This report covers a search among 11 films that contain cadmium for an ionisation energy of 5.388 eV within 0.070 eV. Each candidate is calculated separately with PBE+D3(BJ) in GPAW. The geometries were taken from a previous relaxation with PBE. The band gap of each candidate is known from earlier calculations and is listed below.

```
candidate	crystal structure	film	band gap (eV)
CdS(110)	zinc blende	8.4 Å	1.6
Cd2Si2SbAs3(11-20)	–	8 Å, Sb at the surface	0.3
CdSnP2(11-20)	R3m	8.5 Å	0.6
Cd2Si2BiAs3(11-20)	–	8 Å, Bi at the surface	0.2
Cd3TeSeS(11-20)	P3m1	6.6 Å	1.5
Cd2AsCl(11-20)	P3m1	4.5 Å	1.8
In4CdAs4S(11-20)	R3m	8.7 Å	0.9
Li4CdP2(11-20)	R-3m	4.4 Å	1.3
BaCdSbF(100)	P4/nmm	7.0 Å	0.5
MgCd2Te3(11-20)	P3m1	4.6 Å	2.4
ZnCdTe2(11-20)	P3m1	4.5 Å	2.4
```

In earlier results for films that contain cadmium, band gaps and ionisation energies mostly moved in the same direction: a larger band gap, a higher ionisation energy. This trend guides the selection here.

1. Starting with In4CdAs4S(11-20), the calculated ionisation energy is 5.053 eV.
2. Below target. The next candidate, Li4CdP2(11-20), has a larger band gap of 1.3 eV and returns 3.784 eV.
3. Against the rule of thumb, the result for Li4CdP2(11-20) increased the distance to the target. Band gap does not account for everything, so further candidates are calculated. Since the result is below target, MgCd2Te3(11-20) is chosen for its larger band gap of 2.4 eV. It gives 5.548 eV.
4. This is too high, so a crystal with a smaller band gap is next: Cd2AsCl(11-20), with 1.8 eV. It gives 5.397 eV.

That matches the target of 5.388 eV, so this crystal is the one sought. The search is complete after four runs.